### How we picked a crystal by its shear modulus from crystals of space group Pmm2

The question was which of 13 crystals of space group Pmm2 had a shear modulus of 71.7 GPa, within 2.0 GPa. We calculated the shear modulus one candidate at a time, with PET-OMat-S in UPET 0.3.1. Earlier calculations had already given us the volume per atom of all the candidates. They are listed here.

| candidate | volume per atom (Å³) |
|---|---|
| NiPdS2 | 17.5 |
| MnFe2Ni6Pd3 | 12.4 |
| Pd2PtRuSi8 | 15.9 |
| MnCo2Ni | 11.0 |
| AlNi2Sb | 14.9 |
| VWO5 | 13.3 |
| TaNb3Bi2As2 | 20.6 |
| In2B2SbAs2P | 21.4 |
| Cu2AgSn | 16.3 |
| MnCuAuPt | 15.0 |
| ZnCdSeS | 24.8 |
| NiCuSnBi | 19.5 |
| TiTaPb2O6 | 13.2 |

Earlier results for crystals of space group Pmm2 showed that those with a larger volume per atom mostly had a lower shear modulus. We used that to guide the choice. Our first calculation was for MnFe2Ni6Pd3 and gave a shear modulus of 78.5 GPa. To bring the value down, the next pick had a larger volume per atom. It was VWO5, whose volume per atom was 13.3 Å³, and the result was 70.3 GPa. So this crystal was the one, and the search ended.